Search among 9 crystals that contain tin for a maximum zone-centre phonon frequency without LO shift of 816.7 cm⁻¹ within 20.0 cm⁻¹, calculating one candidate at a time with LDA in the unnamed plane-wave code.

Each candidate already has a calculated bulk modulus, listed below.

| candidate | bulk modulus (GPa) |
|---|---|
| Si11Sn (R3) | 89.91 |
| Mg8SiGe2Sn (I4/mmm) | 54.23 |
| Li8SnO6 (P6_3cm) | 81.90 |
| CaSn2PbO6 (P4/mmm) | 176.85 |
| Ca2HfSnO6 (C2/m) | 180.51 |
| CaCoNiSn2 (I-4m2) | 87.79 |
| SiGe2SnO8 (Cmm2) | 253.11 |
| SrCaSn2O6 (P4/mmm) | 174.70 |
| Cu3Au4PdSn4 (C2/m) | 125.54 |

The choice is guided by earlier results for crystals that contain tin: where the bulk modulus is higher, the maximum zone-centre phonon frequency without LO shift is mostly higher.

Beginning with Mg8SiGe2Sn, the result is 325.3 cm⁻¹. The result is too low, so CaSn2PbO6 follows, its bulk modulus higher at 176.85 GPa. Result 809.8 cm⁻¹. This crystal meets the target of 816.7 cm⁻¹ within tolerance. Search ends.